Task: find the biaxial strain in the (001) plane at which Fe2CoNiB4 (Pm) has a mean nearest-neighbour distance of 1.9506 Å, within 0.0020 Å. The runs use PET-OMat-S in UPET 0.3.1. The available settings are -2, -1, 0, +1 and +2 %, and no others.

The first run is at 0 %. It gives 1.9620 Å.

The result is too high. Recall that stretching a crystal usually moves its atoms apart. We therefore try -1 % and get 1.9513 Å.

The value lies within the tolerance, so we stop.